**Selection of a crystal from crystals that contain ruthenium for a set degree of spin polarisation near the Fermi level**

To identify which of 11 crystals that contain ruthenium had a degree of spin polarisation near the Fermi level of 23.4 % within 3.0 %, the candidates were calculated individually with TPSS in VASP. These calculations were performed on structures relaxed in advance with PBE.

For all candidates, the mean atomic mass was available beforehand. The values are listed below.

```
candidate	structure	mean atomic mass (u)
CoIr2Ru	C2/m	136
AlCoRuSn	P4mm	76
Sr2NbRuO6	I4/m	47
CoRu	P2/m	80
NdRuO3	cubic perovskite	59
CoRu	Cmmm	80
Co2RuSi	Heusler	62
MnNi4Pt2Ru	Pmm2	98
Zr2VRu3Si3	Amm2	69
CoNi2RuSi4	Pm	49
Co2RhRu	Cm	80
```

Earlier results for crystals that contain ruthenium showed that those with a higher mean atomic mass mostly had a lower degree of spin polarisation near the Fermi level, and this guided the choice of candidates.

NdRuO3 was calculated first, and its degree of spin polarisation near the Fermi level was found to be 88.5 %. To lower the result, a candidate with a higher mean atomic mass was selected, namely MnNi4Pt2Ru (98 u). It gave 10.4 %. The value lay below the target, so the search moved to a lower mean atomic mass. For CoRu (Cmmm), with 80 u, the calculation gave 13.0 %. As the value fell short of the target, the next candidate was Zr2VRu3Si3, whose mean atomic mass was lower at 69 u. The result was 24.0 %. This crystal satisfied the requirement of 23.4 %, and the search closed after four runs.